We want the maximum atomic spin moment of Fe3NiSi (P2_13) to come to 2.33 μB, give or take 0.01 μB, by changing the biaxial strain in the (001) plane. Each run is a calculation with PBEsol in Quantum ESPRESSO 7.5. Only the following settings are available for runs: 0, +1.2, +2.4 and +3.6 %.

The run at 0 % comes first and gives 2.21 μB. An initial calculation at the limit of the range gave a value below the target. Only settings in one direction are therefore left, and +1.2 % follows with 2.25 μB. If the value changes linearly, the target lies at about +3.6 %. So we take +3.6 %, the nearest setting, and find 2.33 μB. That is within the tolerance, and the search is complete.

For reference, all runs are collected in the following table in the order they were made.

\begin{tabular}{lr}
\hline
strain (\%) & max. spin moment of an atom (μB) \\
\hline
0 & 2.21 \\
1.2 & 2.25 \\
3.6 & 2.33 \\
\hline
\end{tabular}